A crystal with a chosen Fermi velocity among crystals that contain tin

Which of 8 crystals that contain tin has a Fermi velocity of 11.157 ×10⁵ m/s, within 0.100 ×10⁵ m/s? Each candidate is calculated in turn. The calculations use HSE06 in VASP 6.6.1. The structures used here come from an earlier relaxation with r2SCAN. The mean atomic mass needs no calculation here. The known values are listed below.

| candidate | mean atomic mass (u) |
|---|---|
| CuPd2Sn (Heusler) | 99 |
| Si3Sn (Fm-3m) | 51 |
| Ag3Sn (Imm2) | 111 |
| Ni3Sn (Fm-3m) | 74 |
| AuSn (NiAs type) | 158 |
| Pd3Sn (Fm-3m) | 109 |
| Ag3Sn (Fm-3m) | 111 |
| AuSn (CsCl type) | 158 |

The candidates are crystals that contain tin. For such crystals that contain tin, earlier results link a higher mean atomic mass with a higher Fermi velocity in most cases. The choice relies on this link.

1. A first calculation for Ni3Sn gives 7.719 ×10⁵ m/s.
2. The result is below the target. So a crystal with a higher mean atomic mass comes next: Ag3Sn (Imm2), at 111 u. It yields 11.128 ×10⁵ m/s.

This is the crystal sought. The search is complete.